Which of 10 crystals of four elements has a maximum zone-centre phonon frequency without LO shift of 660.0 cm⁻¹, to within 20.0 cm⁻¹? The maximum zone-centre phonon frequency without LO shift is obtained candidate by candidate from PBE calculations in VASP. Values of mean nearest-neighbour distance for the candidates, obtained in earlier calculations, are collected in the table below.

| candidate | structure | mean nearest-neighbour distance (Å) |
|---|---|---|
| Zn2CdHgS4 | Cm | 2.4136 |
| InBAsP | Pmm2 | 2.2225 |
| CdHgPCl | Pmm2 | 2.5380 |
| Al3AsPN | P3m1 | 2.1732 |
| AlAuAsI | R3m | 2.5075 |
| Cs2InAuBr6 | Fm-3m | 3.0216 |
| Cs2InAgI6 | Fm-3m | 3.2424 |
| MnFeNiPt | Pmmm | 2.6296 |
| AlGa2P2N | Cm | 2.0973 |
| CeNi2SiGe | I4mm | 2.4895 |

Earlier results for crystals of four elements show that those with a larger mean nearest-neighbour distance mostly have a lower maximum zone-centre phonon frequency without LO shift. This trend guides the choice of candidates. The initial calculation, for Cs2InAuBr6, yields 140.5 cm⁻¹. The value lies below the target. The search therefore moves to AlGa2P2N, with a smaller mean nearest-neighbour distance of 2.0973 Å, and obtains 644.7 cm⁻¹. This crystal is therefore the one sought, and the search ends.